**Step by step: screening crystals that contain gallium for their longitudinal speed of sound**

Using PBEsol in VASP, we calculate the longitudinal speed of sound of one candidate at a time, looking among 11 crystals that contain gallium for one that gives 3.09 km/s within 0.10 km/s.

Before we start, it helps to look at the volume per atom of each candidate, which is known from earlier calculations.

| candidate | volume per atom (Å³) |
|---|---|
| Sc5GaN6 (P-6m2) | 12.9 |
| K2GaAgF6 (Fm-3m) | 15.4 |
| Ga2Pd (antifluorite) | 17.1 |
| Zn2AlGa2InO8 (C2/m) | 10.7 |
| GaAgHg2Te4 (I-4) | 32.1 |
| AlGa2Ag3S6 (P31m) | 18.2 |
| LuScGa2O6 (P-3m1) | 11.3 |
| AlGaCu2O4 (R-3m) | 10.4 |
| Ga3CuP2Te2 (P-4m2) | 23.3 |
| Y2AlGaO6 (P-6m2) | 12.0 |
| ScGaIn4N6 (C2/m) | 11.9 |

For crystals that contain gallium, earlier results suggest that a larger volume per atom usually goes with a lower longitudinal speed of sound. This helps us decide which candidate to try. To begin, we take K2GaAgF6, which gives 4.28 km/s. We are above the target, so we go to AlGa2Ag3S6, whose volume per atom of 18.2 Å³ is larger. This gives 4.87 km/s. For AlGa2Ag3S6 the value went the wrong way, which the rule of thumb did not predict. This shows the volume per atom is only part of the story, and the search continues. To bring the value down toward the target, we try Ga3CuP2Te2, with a larger volume per atom of 23.3 Å³. The result is 4.71 km/s. The result is above the target. Following the rule of thumb, we move to a larger volume per atom and choose GaAgHg2Te4 (32.1 Å³), which gives 3.07 km/s. This lies within the tolerance, so the search ends with this crystal.